13 crystals that contain oxygen. Looking for a shear modulus of 58 GPa (within 3 GPa). One calculation per candidate, PBE in VASP.

The table lists the formation energy for each candidate. These values come from earlier calculations.

```
candidate	structure	formation energy (eV/atom)
YPbPO	P4/mmm	-1.178
SiSnN2O	Cc	-0.900
CaTiSeO2	P3m1	-2.444
SrPbO3	cubic perovskite	-1.598
ZrTeO	P2_13	-1.973
HfAl2SnO6	P4/mmm	-2.451
Hf2GeSnO8	Immm	-2.550
Zr3HfO8	P2	-3.461
HfTiPb2O6	P4/mmm	-2.418
ScGa2BiO6	R3	-2.028
CaTiSO2	P4/mmm	-2.465
Si3SnO8	Immm	-2.251
PbTiO3	cubic perovskite	-2.301
```

Earlier results on crystals that contain oxygen: as the formation energy rises, the shear modulus mostly falls. A higher formation energy usually means a lower shear modulus. This guides which candidate to try.

Hf2GeSnO8 first. Result: 98 GPa. Too high. Next comes SrPbO3, whose formation energy is higher at -1.598 eV/atom. Its result is 57 GPa. This crystal is the one we wanted. Search done after two runs.